## A crystal with a chosen minimum direct gap among crystals of space group C2/m

Which of 16 crystals of space group C2/m has a minimum direct gap of 2.500 eV, within 0.200 eV? The minimum direct gap is calculated for one candidate at a time with PBE in GPAW. Before these calculations, the crystal structures had been relaxed with r2SCAN.

The candidates and their known mean atomic masses are as follows.

<table>
<tr><th>candidate</th><th>mean atomic mass (u)</th></tr>
<tr><td>YScIn2N4</td><td>52.44</td></tr>
<tr><td>LiAsSe2</td><td>59.95</td></tr>
<tr><td>Cd2Sn3O8</td><td>54.53</td></tr>
<tr><td>TaPb2BiO6</td><td>90.03</td></tr>
<tr><td>Sr2ZrHfO6</td><td>54.09</td></tr>
<tr><td>Y2Si2O7</td><td>31.45</td></tr>
<tr><td>SiSn3O8</td><td>42.68</td></tr>
<tr><td>HfSnO4</td><td>60.20</td></tr>
<tr><td>HfTiPt2S8</td><td>72.75</td></tr>
<tr><td>LaTaPb2O6</td><td>83.03</td></tr>
<tr><td>MgH4Cl2O2</td><td>14.58</td></tr>
<tr><td>Sr2HfPbO6</td><td>65.69</td></tr>
<tr><td>Ge3SnTe4</td><td>105.88</td></tr>
<tr><td>TiGe3O8</td><td>32.81</td></tr>
<tr><td>Sr2HfTiO6</td><td>49.76</td></tr>
<tr><td>MgZnO2</td><td>30.42</td></tr>
</table>

Among crystals of space group C2/m, a higher mean atomic mass has mostly gone with a smaller minimum direct gap in earlier results, and the search uses this.

First comes Cd2Sn3O8, whose minimum direct gap is 1.240 eV. This is too low, so a crystal with a lower mean atomic mass is next: TiGe3O8, with 32.81 u. It gives 1.951 eV. The last two results, joined by a straight line, reach the target at a mean atomic mass of about 16.04 u. Next comes MgH4Cl2O2, the closest left at 14.58 u, which gives 5.483 eV. Based on a straight line through the last two values, the target lies at a mean atomic mass of approximately 29.98 u. The closest candidate not yet calculated is MgZnO2, at 30.42 u, and its result is 2.476 eV. This crystal is therefore the one sought, and the search ends after four runs.